At which share of Li replaced by Cs does the maximum zone-centre vibration frequency of LiF (rock salt) come to 379.14 cm⁻¹, within 20.00 cm⁻¹? This question is answered here with PBEsol calculations in Quantum ESPRESSO 7.5. Only the settings 0, 25, 75 and 100 % were available for the runs.

At 0 %, the first calculation gives 458.34 cm⁻¹.

Run one used an end setting and came out too high. That leaves settings on one side only. Next is 25 %, which gives 389.10 cm⁻¹. This value is sufficiently close to the target, and so no further runs were needed.